**Tuning the minimum direct gap of Al2GaInSbAs3 (P2_1) by changing the pressure**

For Al2GaInSbAs3 (P2_1), we looked for the pressure at which the minimum direct gap was 0.628 eV, give or take 0.010 eV. We ran LDA in GPAW at one setting after another. The structures used here came from an earlier relaxation with PBEsol. We restricted ourselves to 0, 1.5, 3, 4.5 and 6 GPa, because no calculations could be carried out at any other setting.

At 0 GPa, the first calculation gave 0.516 eV.

We had started at one end of the range, and the result there was already too low. Because no setting lay further out on that side, the search could only continue in the other direction. The next run used 1.5 GPa and returned 0.623 eV. This met the target of 0.628 eV within the tolerance, so we stopped.